The search concerned WMoN2 (P-3m1): at which strain along [0001] under uniaxial stress would its Fermi velocity be 7.40 ×10⁵ m/s, within 0.01 ×10⁵ m/s? It was carried out with r2SCAN in VASP. Relaxation of the crystal structures had been carried out earlier, with PBE. Calculations could be performed at 0, +0.5, +1 and +1.5 %, and at these settings alone.

The search began at +0.5 %, where the value came out at 7.50 ×10⁵ m/s.
As the result lay above the target and the direction was not yet known, a second run was made at 0 %. This gave 7.53 ×10⁵ m/s.
The change had moved the value away from the target. The search therefore turned to the other side, at +1 %, which gave 7.46 ×10⁵ m/s.
A straight line through the two most recent runs met the target at roughly +1.86 %. Since +1.5 % was the nearest available setting, it was taken next. It gave 7.40 ×10⁵ m/s.
The result was therefore close enough to the target of 7.40 ×10⁵ m/s, and no further runs were made.